To find which of 10 films that contain boron reaches a work function of 4.80 eV within 0.04 eV, calculations with PBE in Quantum ESPRESSO are made candidate by candidate. Earlier calculations provide the mean nearest-neighbour distance for every candidate, as collected in the following table.

```
candidate     crystal structure                    film  mean nearest-neighbour distance (Å)
YB12(001)                 Fm-3m                   7.5 Å                                 1.75
B3PN2(010)                   Cm                   4.0 Å                                 1.47
B3AsN2(100)                C2/m                  10.8 Å                                 1.60
NiPdB(100)               Pmn2_1                   4.6 Å                                 1.97
FeCoB2(100)              Pmn2_1                   6.0 Å                                 1.93
VB2(11-20)               P6/mmm                   6.0 Å                                 1.89
LiScBC2(110)                  –  9 Å, Li at the surface                                 1.72
MnB(001)                      –  8 Å, Mn at the surface                                 1.93
Mo3B2(100)               P4/mbm                  12.0 Å                                 2.14
Nb3B2(100)               P4/mbm                  12.4 Å                                 2.18
```

Earlier results for films that contain boron show that those with a larger mean nearest-neighbour distance mostly have a smaller work function, which guides the choice among these candidates.

The first candidate is YB12(001), and its work function comes out as 5.19 eV. With the result above the target, FeCoB2(100) is chosen for its larger mean nearest-neighbour distance of 1.93 Å. It gives 4.98 eV. On a straight line through the two latest results, the target lies near a mean nearest-neighbour distance of 2.08 Å. Among the remaining candidates, Mo3B2(100) (2.14 Å) is closest and yields 4.43 eV. Linear estimation from the last two results suggests a mean nearest-neighbour distance of about 2.00 Å. Nearest among those left is NiPdB(100), with 1.97 Å, which gives 4.79 eV. The crystal thus meets the target within the tolerance, and the search ended.